At which share of As replaced by P does the lattice parameter c of In2CdSnAs4 (I-42m) come to 11.9461 Å, within 0.0200 Å? This is found out here by a series of calculations with PET-OMat-S, carried out in UPET. It should be kept in mind that runs are possible at 0, 25, 50, 75 and 100 % and at no other settings.

To begin with, a calculation is made at 100 %. It gives 11.8146 Å. A value that is too low was found at the first setting, which lies at the edge of the available range. All remaining candidates are on one side of it. 50 % is therefore chosen, and the result is 12.0715 Å.

A linear estimate from the last two runs puts the target at about 74 %. Since the nearest setting that can be used is 75 %, the next run is made there. It gives 11.9329 Å. The difference from the target, 11.9461 Å, is now within the tolerance, so the search can be ended.

The table below summarises the runs described above, listed in the order in which they were performed.

```json
[
  {"share replaced (%)": 100, "c (Å)": 11.8146},
  {"share replaced (%)": 50, "c (Å)": 12.0715},
  {"share replaced (%)": 75, "c (Å)": 11.9329}
]
```